Which of 16 crystals of space group P6_3mc that contain carbon has a shear modulus of 70.41 GPa, within 3.00 GPa? To answer this, PET-MAD-S 1.6 calculations are run in UPET on one candidate after another.

Earlier calculations give the formation energy for each candidate, as shown in the following table.

```
candidate,formation energy (eV/atom)
Ti2VSiC2,-0.858
Zr2Mo2SiC3,-0.529
Ti2TaSiC2,-0.886
ZrSi2C3,-0.105
Ti2WSiC2,-0.721
TiSi2C3,-0.260
TiGeC2,0.058
Ti2MoSiC2,-0.753
VSbC2,0.695
WSiC2,0.233
Al5PC3,-0.247
TiNbAlC,-0.748
Al5AsC3,-0.177
ScAuC,0.025
TaSnC2,0.365
NbMoCN,-0.571
```

Among crystals of space group P6_3mc that contain carbon, earlier results show that those with a higher formation energy mostly have a lower shear modulus. This trend guided the choice of candidates.

1. Starting with WSiC2, the calculated shear modulus is 110.23 GPa.
2. The value exceeds the target, and the search therefore moves to a higher formation energy. For VSbC2, with a formation energy of 0.695 eV/atom, the result is 57.09 GPa.
3. Since the result lies below the target, the next candidate should have a lower formation energy. This is TaSnC2, with 0.365 eV/atom, and its calculation gives 69.16 GPa.

Since this lies within the tolerance, the crystal in question is the one sought, and the search stops after three runs.